Finding the share of Fe replaced by Zn that gives Fe (bcc) a desired lattice parameter a

For Fe (bcc), the share of Fe replaced by Zn is sought at which its lattice parameter a comes to 2.8496 Å, within 0.0010 Å, by means of CHGNet 0.3.0 calculations performed with the chgnet package. Calculations are available only at 0, 3.12, 6.25 and 12.5 %, so the answer can be given only in terms of these settings.

At 0 %, the initial run produces 2.8472 Å. With the first run at one end of the range producing a value that was too low, only settings lying on one side were left to examine. Of these, 3.12 % came next, and the result was 2.8523 Å. Since the target of 2.8496 Å falls between the results at 0 % and 3.12 %, two adjacent settings, and neither is within the tolerance, the search concludes without a match. The nearer of the two is 0 %, which gave 2.8472 Å, and a linear interpolation suggests that the target would be reached near 1.5 %.